The question here is at which biaxial strain in the (0001) plane the mean nearest-neighbour distance of WSeS (P-3m1) comes within 0.0020 Å of 2.4488 Å. I answered it with PBE+D3(BJ) calculations in VASP 6.6.1. The answer has to come from runs at -1.5, 0, +1.5 and +3 %, as I cannot run at any other setting.

My first run was at 0 %, and the result is 2.4524 Å.

So far the value is too high. Since stretching a crystal usually moves its atoms apart, I moved to -1.5 %, which gives 2.4433 Å.

Between the adjacent settings -1.5 % and 0 %, the results bracket 2.4488 Å, but both miss it by more than the tolerance. The closest is 0 %, which gives 2.4524 Å. Interpolating linearly, I would expect 2.4488 Å at about -0.6 %.